At which strain along [001] under uniaxial stress does Al4GaAs5 (Imm2) attain a volume per atom of 23.704 Å³, within a tolerance of 0.007 Å³? Calculations with PBE in CP2K are used to answer this. Runs can be carried out at -0.5, 0, +0.5 and +1 % only.

At 0 %, the starting point, the calculation returns 23.753 Å³.

With the value too high, the relation that stretching a crystal usually gives it more volume determines the side on which to continue. The run at -0.5 % returns 23.707 Å³. The result at -0.5 %, 23.707 Å³, lies within the tolerance, and the search ends after two runs.